Search for a given minimum direct gap in crystals that contain sulfur

Aim: among 8 crystals that contain sulfur, find one with a minimum direct gap of 1.66 eV, within 0.10 eV. Candidates are calculated one by one with TASK in GPAW. Before these calculations, the crystal structures had been relaxed with PBEsol.

Each candidate's mean atomic mass is known beforehand and listed below.

| candidate | mean atomic mass (u) |
|---|---|
| Au2HgSiTe3S (Cm) | 129.68 |
| MgZn2S3 (P3m1) | 41.87 |
| Ga2AgAuS4 (P222_1) | 71.57 |
| Be2CdHgS4 (P3m1) | 57.41 |
| KLaS2 (R-3m) | 60.53 |
| MgHg2Te2S (Imm2) | 118.79 |
| RbLaS2 (R-3m) | 72.12 |
| CuBS2 (I-42d) | 34.62 |

The choice is guided by earlier results for crystals that contain sulfur: a higher mean atomic mass has mostly come with a smaller minimum direct gap.

1. First candidate: Au2HgSiTe3S, with a minimum direct gap of 0.76 eV.
2. The result is too low. Next comes MgHg2Te2S, whose mean atomic mass is lower (118.79 u). It gives 0.86 eV.
3. Since the result falls short of the target, the next candidate is chosen with a lower mean atomic mass. This is RbLaS2, with a mean atomic mass of 72.12 u, and its calculation yields 4.21 eV.

Outcome: none. By the search rule and the results so far, the mean atomic mass should lie between 72.12 u and 118.79 u. No remaining candidate has a mean atomic mass in that interval. The nearest value came from MgHg2Te2S (0.86 eV).